## Which of the crystals of space group Cm has the wanted maximum zone-centre phonon frequency without LO shift: work so far

The question is which of 16 crystals of space group Cm has a maximum zone-centre phonon frequency without LO shift of 423.8 cm⁻¹, within 20.0 cm⁻¹. We calculate the maximum zone-centre phonon frequency without LO shift with MACE-MPA-0+D3(BJ) in MACE 0.3.16, one candidate at a time.

For each candidate, the volume per atom is known from previous calculations, as listed below.

```
candidate	volume per atom (Å³)
ScAlO3	10.530
LiPSe2	19.186
Al6GaP7	20.162
W2Mo2SeS7	18.229
Al4Sb2AsP	24.694
AlB3PN3	11.062
Ga2TeSe	26.914
ZnSn5O6	18.060
Al4Ga4PN7	11.952
WMo2Se3S3	18.895
GaInAsN	19.978
Bi2Sb4Te9	32.369
Sn3Se5S	25.074
MgBeCd2Te4	30.984
AlIn5P2N4	17.213
In6SbAsP4	27.509
```

A useful guide comes from earlier results for crystals of space group Cm: where the volume per atom is larger, the maximum zone-centre phonon frequency without LO shift is mostly lower.

The search begins with ScAlO3, with a maximum zone-centre phonon frequency without LO shift of 802.9 cm⁻¹.

Too high. We therefore moved to a larger volume per atom and took GaInAsN, with 19.978 Å³. It yields 517.0 cm⁻¹.

From a linear estimate through the last two points, the target corresponds to a volume per atom near 23.058 Å³. The closest candidate left is Al4Sb2AsP, at 24.694 Å³, which yields 415.0 cm⁻¹.

This is within the tolerance, so this crystal is the one sought.